For Te2C (Pbcn), the biaxial strain in the (001) plane giving a minimum direct gap of 1.533 eV, to within 0.020 eV, was sought through a series of calculations with TASK in VASP. The crystal structures had been relaxed beforehand with HSE06+D3. The available settings were limited to -2.4, -1.2, 0, +1.2 and +2.4 %, and no runs were made at other values.

A first calculation at 0 % yielded 1.642 eV. With the result too high and no direction yet known, the next run was placed at +1.2 %. It gave 1.727 eV.

A straight line through the last two runs reached the target at about -1.5 %. The nearest available setting, -1.2 %, gave 1.522 eV. This lay within the tolerance, and no further settings were tried.

Each of the runs described above appears in the table below, in the order in which it was made.

```
strain (%)  minimum direct gap (eV)
0                             1.642
1.2                           1.727
-1.2                          1.522
```